The question was which of 12 crystals that contain cobalt has a band gap on the k-point mesh of 3.35 eV, within 0.07 eV. I calculated the band gap on the k-point mesh one candidate at a time with PBE+U in VASP 6.6.1. A gap below 0.1 eV counts as zero. Earlier calculations already give the formation energy of every candidate, listed below.

| candidate | structure | formation energy (eV/atom) |
|---|---|---|
| Na2MnCoF7 | Imma | -2.76 |
| KCoPtF5 | Imma | -2.18 |
| Zn2Co2OF6 | I4_1/amd | -2.17 |
| EuCoGe | Pnma | -0.29 |
| ZnCoSbO4 | P4_322 | -1.56 |
| LiZnCoF6 | P4_2nm | -2.58 |
| K3Nb3Co2O12 | P-62m | -2.38 |
| Ba2Co3O5 | Immm | -1.91 |
| KNaCoO2 | Cccm | -1.44 |
| Eu2Co12Ni5 | R-3m | 0.06 |
| Ba3CoRu2O9 | P-3m1 | -2.25 |
| CsAlCoF6 | Imma | -3.26 |

For crystals that contain cobalt, previous results suggest that the formation energy and the band gap on the k-point mesh mostly move in opposite directions. Candidates with a higher formation energy should therefore have a smaller band gap on the k-point mesh, and I chose on that basis.

I started with EuCoGe, which gave 0.00 eV.

Too low, so I picked CsAlCoF6, whose formation energy of -3.26 eV/atom is lower. Its result was 3.34 eV.

Since this is within the tolerance, this crystal is the answer, found after two runs.